For TiRu (CsCl type), the mean nearest-neighbour distance should reach 2.662 Å, within 0.001 Å. The biaxial strain in the (001) plane needed is found with PBE in CP2K. The choice is limited to -0.5, 0, +0.5 and +1 %, since runs are possible only there.

At 0 %, the first run gives 2.669 Å. So far the result is too high, and stretching a crystal usually moves its atoms apart. The search therefore continues with -0.5 %, giving 2.662 Å. The result is within the tolerance, and no further run is needed.